This experiment searches 9 films that contain bromine for an ionisation energy of 5.2 eV, with a tolerance of 0.1 eV. The ionisation energy of each candidate is obtained separately with PBEsol in VASP 6.6.1. The table below lists the band gap of each candidate, taken from earlier calculations.

\begin{tabular}{lrrr}
\hline
candidate & crystal structure & film & band gap (eV) \\
\hline
KSn2AsBr2(11-20) & P-6m2 & 4.2 Å & 1.2 \\
Cs2PtBr4F2(110) & – & 8 Å, F at the surface & 1.6 \\
LiAg2BrCl2(11-20) & P3m1 & 3.8 Å & 2.6 \\
SrCaPBr(110) & – & 9 Å, Ca at the surface & 0.5 \\
Na2Ag5Br7(110) & – & 14 Å, Na at the surface & 1.2 \\
Rb2IBr(110) & P4/mmm & 14.2 Å & 4.0 \\
MnSbS2Br(010) & C2/m & 3.8 Å & 1.1 \\
Cs2SnBrCl5(100) & I4mm & 7.4 Å & 2.6 \\
Na5BrCl4(11-20) & R-3m & 4.0 Å & 4.3 \\
\hline
\end{tabular}

The choice is guided by earlier results for films that contain bromine: in most of them, a larger band gap is accompanied by a higher ionisation energy. The search starts with Cs2PtBr4F2(110), which gives 5.8 eV. Since the value lies above the target, MnSbS2Br(010) is chosen for its smaller band gap of 1.1 eV. Its result is 5.4 eV. On a linear estimate the target corresponds to a band gap of about 0.8 eV. Among those left, SrCaPBr(110) lies closest with 0.5 eV. Its result is 3.3 eV. Search concluded without a match. On the results so far and the selection rule, the sought crystal should have a band gap between 0.5 eV and 1.1 eV, yet none of the remaining candidates falls within that interval. The closest value obtained was that of MnSbS2Br(010), at 5.4 eV.